### Finding a target band gap in crystals that contain arsenic

The task is to find, among 8 crystals that contain arsenic, a crystal with a band gap of 1.02 eV, give or take 0.02 eV. We compute the candidates one by one with mBEEF in VASP 6.6.1. All crystal structures had been relaxed with HSE06 before these calculations. The mean atomic mass of each candidate is already known:

```
candidate              mean atomic mass (u)
ZnSnAsP (P-4)                            72
ZnSnAsP (I2_12_12_1)                     72
MgGeAs2 (I-42d)                          62
MgGeSbAs (I2_12_12_1)                    73
GaAlAs2 (I-42d)                          62
ZnSnAs2 (I-42d)                          83
Mg2Ge2Sb3As (C2)                         79
Mg2Ge2SbAs3 (C2)                         68
```

We use a trend from earlier results for crystals that contain arsenic: where the mean atomic mass is higher, the band gap is mostly smaller.

1. First candidate: ZnSnAsP (P-4), with 0.74 eV.
2. Too low. Next is Mg2Ge2SbAs3, whose mean atomic mass is lower, at 68 u. The result is 1.01 eV.

This crystal is the one we were looking for.